## Target volume per atom for TiO2 (anatase): scan of biaxial strain in the plane normal to [001]

At which biaxial strain in the plane normal to [001] does the volume per atom of TiO2 (anatase) reach 11.42 Å³ within 0.01 Å³? Determined by calculations with PBEsol in the unnamed code. Calculations can be run at 0, +0.6, +1.2, +1.8, +2.4 and +3 % and at no other settings.

Run 1 at 0 %: 11.31 Å³. It is known that stretching a crystal usually gives it more volume. With the value too low, this favours +1.2 %, which gives 11.38 Å³. A straight line through the last two results points to about +1.89 %. The nearest setting, +1.8 %, gives 11.43 Å³. That matches 11.42 Å³ within tolerance, and the search stops here, after three runs.

The runs described above, in order:

| strain (%) | volume per atom (Å³) |
|---|---|
| 0 | 11.31 |
| 1.2 | 11.38 |
| 1.8 | 11.43 |